The aim is to find the biaxial strain in the (0001) plane at which AlInS3 (R3c) has a volume per atom of 18.994 Å³, to within 0.040 Å³. Each run uses PBEsol in VASP 6.6.1. Runs can be performed at -1, 0, +1 and +2 % and at no other settings.

Run one is made at 0 % and gives 19.247 Å³.

So far the result is too high. It is known that stretching a crystal usually gives it more volume. The search therefore moves to -1 %, which gives 19.007 Å³. This is within the tolerance, and the search ends.